Screening crystals of four elements for a target value of Young's modulus

Among 13 crystals of four elements, we look for one whose Young's modulus comes to 183.6 GPa within 10.0 GPa, calculating the Young's modulus with PBEsol in GPAW for one candidate after another. Previous calculations have already established the volume per atom of the candidates, and these values are listed here.

```
candidate    structure  volume per atom (Å³)
Ba2WMoO6         Fm-3m                13.047
Al2InAsP2        I-4m2                22.811
HgPb2TeS2         P3m1                29.985
Li6IBrCl4         Cmmm                18.838
AlGaTl2Se4       I-42m                25.207
MgZnTeSe          Pmm2                27.229
TaWSi2Ge2         P4mm                14.651
AlB2AsP2         I-4m2                15.004
Si2GeSnO8         P2/m                 9.312
Al3GaSb2As2       Cmm2                25.869
NbWSi2Ge2         Cmmm                14.647
AlGa3In2As6       C222                24.592
ZnHgTeSe          P3m1                28.276
```

Earlier results for crystals of four elements show that those with a larger volume per atom mostly have a lower Young's modulus. This guides the choice among the candidates.

We begin with AlGaTl2Se4, for which the calculation gives 43.5 GPa. As the last result is too low, we move to Li6IBrCl4, whose volume per atom is smaller at 18.838 Å³, and obtain 48.0 GPa. To raise the result, a crystal with a smaller volume per atom is chosen, namely Ba2WMoO6 at 13.047 Å³, and it yields 249.3 GPa. Joining the last two results by a straight line suggests a volume per atom of about 14.937 Å³ for the target. Among the crystals not yet calculated, AlB2AsP2, with 15.004 Å³, lies nearest, and its result is 213.1 GPa. The search ends after four runs without a crystal that meets the requirement. Both the values obtained and the guiding rule indicate that a volume per atom between 15.004 Å³ and 18.838 Å³ would be needed, yet no untried candidate has a volume per atom in that range. Of the crystals examined, AlB2AsP2 came nearest, with 213.1 GPa.